Reaching a chosen transverse strain in SiGeN2O (P2_1) by adjusting strain along [010] under uniaxial stress

The question here concerns SiGeN2O (P2_1): what strain along [010] under uniaxial stress brings its transverse strain to 0.15 %, give or take 0.03 %? Calculations with PET-OMAD-S, carried out in UPET, provide the answer. The settings available for the runs are limited to -2, -1, +1 and +2 %.

The first run, at -2 %, gives 0.29 %.

The result up to this point is too high. It is known that a crystal that is stretched in one direction usually shrinks across it, so the setting has to be shifted accordingly, and with +1 % the calculation gives -0.12 %.

A straight line through the last two runs reaches the target at about -1.0 %. The nearest available setting is -1 %, and there the result is 0.14 %.

That is within the tolerance around the target of 0.15 %, which brings the search to an end.

The following table brings together all of these runs and keeps them in the order in which they were made.

```json
[
  {"strain (%)": -2, "transverse strain (%)": 0.29},
  {"strain (%)": 1, "transverse strain (%)": -0.12},
  {"strain (%)": -1, "transverse strain (%)": 0.14}
]
```